# Screening crystals of four elements by formation energy

In this exercise, the formation energy of 8 crystals of four elements is calculated one at a time with PBE in GPAW 26.7.0 until one comes within 0.090 eV/atom of −2.561 eV/atom. Each candidate's mean atomic mass is given below. It does not need to be calculated:

| candidate | mean atomic mass (u) |
|---|---|
| CoPtRuSi6 (I4mm) | 58 |
| ZrTiSi3Ge (C2) | 49 |
| BaSi3GeO9 (P-6c2) | 31 |
| ZrHfGe2O8 (P2) | 45 |
| Cu2AgAuSn2 (I4mm) | 112 |
| Cs2Sn2I3Cl3 (Pmmm) | 99 |
| Lu2TaNbO8 (P2) | 63 |
| CaIn2BiP (P6_3mc) | 102 |

Earlier results for crystals of four elements show that those with a higher mean atomic mass mostly have a higher formation energy, and this guides the choice.

First, ZrHfGe2O8 is calculated, giving −2.434 eV/atom.

With the value above the target, BaSi3GeO9 is chosen for its lower mean atomic mass of 31 u. It yields −2.561 eV/atom.

Here the search ends, since this is the crystal we wanted.